For Mg2ZnHgS4 (I-42m), I searched for the share of S replaced by Te that brings the lattice parameter c to 11.076 Å ± 0.080 Å. All runs used PBEsol+U in VASP 6.6.1. I can only run calculations at the following settings: 0, 25, 50, 75 and 100 %.

Starting point: 50 %, result 11.767 Å. The value is above the target. To find the direction, I tried 25 %, which gave 11.396 Å. From a straight line through the last two runs I expected the target near 3 %. The run at 0 %, the nearest setting, gave 11.099 Å. The result lies within the tolerance of the target, so no further runs are needed.